# Which of the crystals that contain oxygen has the wanted band gap

Which of 13 crystals that contain oxygen has a band gap of 4.05 eV, within 0.20 eV? Candidates are calculated one at a time with LDA in GPAW 26.7.0. The geometries used here come from an earlier relaxation with r2SCAN.

The mean atomic mass of each candidate is already known and is listed below.

| candidate | structure | mean atomic mass (u) |
|---|---|---|
| NaTi2BiO6 | P4/mmm | 42.4 |
| BaCa3Zr4O12 | P-42m | 40.7 |
| HfTiAl4O10 | Amm2 | 30.9 |
| KScSiO4 | P6_3 | 25.2 |
| KSrZrNbO6 | P4/nmm | 40.7 |
| LaYTe2O2 | Aea2 | 85.8 |
| WS2O | P6/mmm | 66.0 |
| CaZr2PbO6 | Pmm2 | 52.6 |
| HfV3O8 | C2/m | 38.3 |
| LaTiSO2 | P4/mmm | 50.2 |
| Si3GeO8 | C2/m | 23.7 |
| LaCoO3 | R-3c | 49.2 |
| Si2SnO6 | C2 | 30.1 |

For crystals that contain oxygen, past results show a higher mean atomic mass usually together with a smaller band gap. Candidates are picked accordingly.

Starting with LaYTe2O2, the result is 0.00 eV.

With the value too low, NaTi2BiO6 comes next for its lower mean atomic mass of 42.4 u, and it gives 1.91 eV.

Since this falls short, a candidate with a lower mean atomic mass is chosen: Si3GeO8 (23.7 u), which returns 3.98 eV.

This is the crystal we were looking for, so the search stops here.